Which pressure gives InB7N8 (Cmm2) a band gap of 3.709 eV, to within 0.005 eV? This is determined by calculations with HSE06 in VASP 6.6.1. The crystal structures had been relaxed beforehand with rev-vdW-DF2. Only the settings 0, 2, 4 and 8 GPa are available for runs.

A first calculation at 0 GPa yields 3.785 eV. Too high at the extreme setting, so the next run moves inward. At 2 GPa the result is 3.730 eV.

Not yet far enough. The search continues to 4 GPa, where the result is 3.708 eV. This matches the target within tolerance. Three runs in total. By interpolation, the setting for exactly 3.709 eV is about 3.91 GPa.